At which shear strain between [100] and [001] does the mean nearest-neighbour distance of Ga2SbAs (P-4m2) come to 2.5065 Å, to within 0.0007 Å? Calculations with LDA in GPAW are used to answer this. Calculations are available only at the following settings: 0, +1.12, +2.25 and +3.38 %.

Starting at 0 %, the value obtained is 2.5199 Å. At the extreme setting used first, the value was too high. This leaves only the settings on one side to be tried. The run at +2.25 % gives 2.5111 Å. The straight line defined by the last two runs meets the target at approximately +3.4 %. The next run is therefore made at +3.38 %, the nearest available setting, giving 2.5066 Å. The result is within the tolerance, so no further run is needed. In total, three runs were made.